**Screening of crystals of space group P1 for a set density**

This search looks among 9 crystals of space group P1 for a density of 4.1 g/cm³, within 0.1 g/cm³, calculating one candidate at a time with PBEsol in VASP 6.6.1.

The table lists the mean atomic mass of each candidate, which is already known.

| candidate | mean atomic mass (u) |
|---|---|
| Hf3Al3W2Mo2N10 | 65.80 |
| CsPbP | 123.69 |
| Si7Ge9 | 53.14 |
| InP4 | 47.74 |
| PbHNO4 | 40.89 |
| GaAlN2 | 31.18 |
| H8C2O | 4.37 |
| SiGe3 | 61.49 |
| Ga2Cu | 67.66 |

For crystals of space group P1, earlier results indicate that the density is mostly higher where the mean atomic mass is higher, which informs the choice of candidate.

The first candidate is SiGe3, with a density of 4.8 g/cm³. Since the result is too high, Si7Ge9 is chosen for its lower mean atomic mass (53.14 u). It gives 4.1 g/cm³. At 4.1 g/cm³, Si7Ge9 meets the target. In total, two runs were made.